Going through crystals of space group P4_2/nmc to match an elastic constant C44

The goal is to find, among 8 crystals of space group P4_2/nmc, one with an elastic constant C44 of 7.9 GPa to within 0.1 GPa. We compute the elastic constant C44 candidate by candidate, using rVV10 in the unnamed plane-wave code.

Earlier calculations have the mean nearest-neighbour distance for all the candidates, listed below.

```
candidate  mean nearest-neighbour distance (Å)
HgI2                                    2.8775
SnS2                                    2.4607
SiS2                                    2.1755
CuI2                                    2.5785
ZnI2                                    2.6638
GeS2                                    2.2789
CdI2                                    2.8455
MgI2                                    2.7646
```

Here is what guides the choice: among crystals of space group P4_2/nmc, a larger mean nearest-neighbour distance mostly goes with a lower elastic constant C44, going by earlier results.

The search opens with CuI2, with an elastic constant C44 of 9.7 GPa. That is too high, so a crystal with a larger mean nearest-neighbour distance comes next: MgI2, with a mean nearest-neighbour distance of 2.7646 Å. It gives 7.9 GPa. This is the crystal that meets 7.9 GPa, and we stop.